Target: transverse strain of 0.240 % for LaPt5 (P6/mmm), within 0.050 %. Setting to vary: strain along [1-100] under uniaxial stress. Calculations with r2SCAN in VASP 6.6.1. The available settings are -1.6, -0.8, +0.8 and +1.6 %. Nothing in between can be run.

First calculation at +1.6 % gives -0.492 %. The result is too low. From physics, a crystal that is stretched in one direction usually shrinks across it. So the search goes to -0.8 %. It gives 0.261 %. That is within the tolerance. We stop here. Interpolation puts exactly 0.240 % at roughly -0.733 %.